A minimum direct gap of 2.328 eV, within 0.070 eV, is sought among 10 crystals of space group Cc. The minimum direct gap of each candidate is obtained separately from a PBE calculation in SIESTA.

What is known beforehand is the mean atomic mass of each candidate, as given below.

| candidate | mean atomic mass (u) |
|---|---|
| GaIn2P3 | 65 |
| GaIn2N3 | 57 |
| BiSbTe3 | 143 |
| GaSbTe3 | 115 |
| ScSbTe3 | 110 |
| NbSbO5 | 42 |
| AlGa2N3 | 35 |
| Ga2Se3 | 75 |
| InSbTe3 | 124 |
| MgAgAsS3 | 51 |

Among crystals of space group Cc, a higher mean atomic mass has generally gone together with a smaller minimum direct gap in earlier results, which helps to decide which candidate to try. The search opens with GaSbTe3, for which the result is 0.640 eV. As the result is too low, the search moves to a lower mean atomic mass and takes AlGa2N3 (35 u), which comes out at 2.350 eV. The crystal AlGa2N3 meets the target with 2.350 eV, after two runs.